**Selecting among crystals that contain indium by band gap**

The aim is to identify one of 10 crystals that contain indium with a band gap of 2.9 eV, accurate to 0.1 eV, and r2SCAN calculations in GPAW 26.7.0 are carried out candidate by candidate.

Earlier calculations provide the mean nearest-neighbour distance for every candidate, as summarised below.

```
candidate	structure	mean nearest-neighbour distance (Å)
AlIn2Sb2As	I-4m2	2.672
Al2Ga3InAs6	Cm	2.467
In3W	Fm-3m	3.005
InS	NiAs type	2.826
RbIn6Au4	P-6m2	2.931
AlInO3	R-3	1.937
In2SiGeO7	Cm	1.762
InCo2Sb	P2_1	2.525
InCuAg2	Pmn2_1	2.825
InI	zinc blende	3.385
```

The choice of candidates was guided by earlier results for crystals that contain indium, in which a larger mean nearest-neighbour distance is mostly accompanied by a smaller band gap.

Beginning with InCo2Sb, one obtains a band gap of 0.0 eV. As the result falls short of the target, the search turns to a crystal with a smaller mean nearest-neighbour distance, namely AlInO3 (1.937 Å), and obtains 3.3 eV. Because the last value is too high, Al2Ga3InAs6 is chosen next for its larger mean nearest-neighbour distance of 2.467 Å, yielding 1.0 eV. Taken together, the results obtained so far and the rule that guided the search place the desired crystal at a mean nearest-neighbour distance between 1.937 Å and 2.467 Å, yet none of the untried candidates falls within that window. The closest value came from AlInO3, at 3.3 eV.